The task is to find, among 9 crystals that contain boron, one with an electronic permittivity of 4.5, give or take 0.2. Each candidate is calculated in turn with LDA in Quantum ESPRESSO. The following table shows the band gap of each candidate. These values come from earlier calculations.

| candidate | band gap (eV) |
|---|---|
| BSb (zinc blende) | 0.711 |
| BP (wurtzite) | 0.787 |
| BP (zinc blende) | 1.146 |
| AlB2N3 (P6_3mc) | 3.584 |
| BN (zinc blende) | 4.458 |
| BN (wurtzite) | 4.990 |
| ZrBN2Cl (I-4m2) | 2.581 |
| BAs (zinc blende) | 1.107 |
| HfBN2Cl (I-4m2) | 2.895 |

The choice of candidates draws on a trend seen in crystals that contain boron. There, a larger band gap mostly goes with a lower electronic permittivity.

We start with BP (wurtzite). The calculation gives 9.2. This is above the target. A candidate with a larger band gap should help, and AlB2N3 has one, at 3.584 eV. Its result is 4.8. That is too high, so the next candidate should have a larger band gap. The choice is BN (zinc blende), whose band gap is 4.458 eV. It gives 4.6. The result falls within the tolerance. This is the crystal the search set out to find.